Calculations with PBE in VASP are used to find the strain along [0001] under uniaxial stress that gives TiS (NiAs type) a mean nearest-neighbour distance of 2.4777 Å, with a tolerance of 0.0006 Å. Runs are available at -1, -0.5, 0, +0.5 and +1 % and at no intermediate or further settings.

The first calculation is done at 0 % and gives 2.4802 Å. The result so far is too high. Since stretching a crystal usually moves its atoms apart, the next run used -0.5 %, which gave 2.4773 Å. The result is within the tolerance, which ends the search. In total, two runs were needed.